# Finding the share of Ag replaced by Cu that gives Ag (fcc) a set volume per atom

At which share of Ag replaced by Cu does the volume per atom of Ag (fcc) come to 16.2 Å³, within 0.3 Å³? We find out with PET-MAD-S 1.6 in UPET. We restrict the search to the settings we can compute, which are 0, 25, 62.5, 75 and 100 %.

We begin with 62.5 %. This gives 13.7 Å³. We fall short of the target. A second run at 100 % shows the direction. It gives 11.5 Å³. A straight line through the last two runs reaches the target at about 20 %. The nearest available setting is 25 %. It gives 16.0 Å³. This is close enough. We end the search here.